Using PBE0 in the unnamed plane-wave code, I calculated the minimum direct gap for one candidate at a time, to find which of 14 crystals of three elements reaches 2.7 eV within 0.2 eV.

For each candidate, the volume per atom has been calculated previously and is given in the following table.

| candidate | volume per atom (Å³) |
|---|---|
| AlGa3P4 (R3m) | 20.39 |
| Bi2SeO2 (I4/mmm) | 18.39 |
| ZnGeSb2 (I-42d) | 28.56 |
| Ga2In5P7 (R3m) | 24.10 |
| CaTiO3 (R-3) | 12.05 |
| InAsF6 (R-3) | 16.83 |
| CdGeP2 (I-42d) | 22.43 |
| GaCuSe2 (I-42d) | 22.12 |
| InPF6 (R-3) | 15.98 |
| W2SO5 (P4mm) | 19.11 |
| CaSnO3 (R-3) | 13.34 |
| CuBSe2 (I-42d) | 16.96 |
| Sn5PbTe6 (C2/m) | 32.56 |
| InSbF6 (R-3) | 17.94 |

To choose the next candidate, I relied on earlier results for crystals of three elements: those with a larger volume per atom mostly show a smaller minimum direct gap. The first calculation, for CuBSe2, gave 3.1 eV. This value is too high. A larger volume per atom was called for, so I chose InSbF6, at 17.94 Å³, which gave 5.7 eV. The result for InSbF6 moved away from the target, against the rule of thumb, so the volume per atom is evidently not all that counts. I continued the search nonetheless. As the value was too high, I moved to Ga2In5P7, whose volume per atom of 24.10 Å³ is larger. It gave 2.1 eV. Joining the last two results by a straight line suggests a volume per atom of about 23.07 Å³. I took CdGeP2 (22.43 Å³), the nearest of those left, and obtained 2.3 eV. The last two results, taken on a straight line, point to a volume per atom of about 19.09 Å³. With 19.11 Å³, W2SO5 comes nearest of the remaining candidates, and its result was 2.6 eV. This crystal is therefore the one sought, found after five runs.